Target lattice parameter c of MgCdNF (P3m1): scan in pressure

Calculations with GPAW 26.7.0 at the PBE+D3(BJ) level are used to find the pressure at which MgCdNF (P3m1) has a lattice parameter c of 5.638 Å ± 0.007 Å. No runs are provided outside the set 0, 1.5, 3 and 6 GPa.

Starting value: 5.768 Å at 0 GPa. Value so far: too high. Physically, pressure usually shortens the lattice parameters. The search therefore moves to 1.5 GPa, with the result 5.731 Å.

A straight line through the last two runs reaches the target at about 5.3 GPa. The nearest available setting is 6 GPa, which gives 5.634 Å. This is within the tolerance, and the search ends.